We searched for the share of Pb replaced by Mo that gave PbO2 (rutile) a lattice parameter a of 4.999 Å, within 0.002 Å. The calculations used PBEsol in VASP. The available settings were 0, 25, 50 and 100 %. No others could be used.

At 25 %, the first run gave 4.994 Å. The value lay below the target. One run could not tell us which way to move. At 50 %, we got 4.952 Å. We had gone the wrong way. We turned back and ran at 0 %. It gave 5.000 Å. This lay within the tolerance of the target, so we stopped.